The aim here is to find the pressure at which CaC2 (I4/mmm) attains a band gap of 1.04 eV, to within 0.04 eV. The answer comes from calculations with PBE, run in GPAW. Within this study, a crystal can be computed at 0, 5, 10 and 15 GPa only.

Starting at 10 GPa gives a value of 0.76 eV.

The result is too low. To learn which way the value moves, a second calculation is made at 0 GPa, which returns 1.35 eV.

A linear estimate from the two most recent results points to roughly 5.3 GPa. The closest setting that can be used is 5 GPa, and it yields 1.03 eV.

The result falls within the tolerance, which concludes the search.